# Screening crystals that contain lanthanum for a target volume per atom

The target was a volume per atom of 12.90 Å³, within 0.70 Å³. The candidates were 11 crystals that contain lanthanum. I calculated one at a time, with PET-OMat-S in UPET.

For guidance I used the mean atomic mass, which is known for all of them:

| candidate | mean atomic mass (u) |
|---|---|
| LaScO3 (P-3m1) | 46 |
| La2AuPt (Amm2) | 167 |
| LaCuGe (P6_3/mmc) | 92 |
| La4AlFe3O12 (Im-3m) | 47 |
| LaTiTaO6 (P312) | 52 |
| LaGdB12 (Fm-3m) | 30 |
| LaMg2Co9 (R-3m) | 60 |
| LaFeO3 (R3m) | 49 |
| LaCrGe2 (Cmcm) | 84 |
| LaScAl2O6 (I-42m) | 33 |
| La3InB (Pm-3m) | 108 |

Earlier results help here. For crystals that contain lanthanum, those with a higher mean atomic mass mostly show a larger volume per atom. So the mean atomic mass guides the search.

First up was La4AlFe3O12. The result was 11.93 Å³.

That is too low, so I picked a crystal with a higher mean atomic mass: LaTiTaO6, at 52 u. It gave 13.78 Å³.

The value was too high, so the next candidate needed a lower mean atomic mass. LaFeO3 has 49 u. Its result was 12.62 Å³.

The answer is LaFeO3, with 12.62 Å³. I needed three runs in total.